Minimum direct gap of ScPO4 (I4_1/amd) as a function of biaxial strain in the (001) plane

Calculations with PBE in CP2K are used to find the biaxial strain in the (001) plane at which the minimum direct gap of ScPO4 (I4_1/amd) comes to 4.70 eV, allowing a deviation of 0.01 eV. Only the settings -1, 0, +1 and +2 % are accessible to calculation.

Starting at 0 %, one obtains 4.61 eV.

As the result is too low and its dependence on the setting is not yet known, a second run is carried out at -1 %. The value obtained is 4.70 eV.

The deviation from the target is within the tolerance, and the search ends here.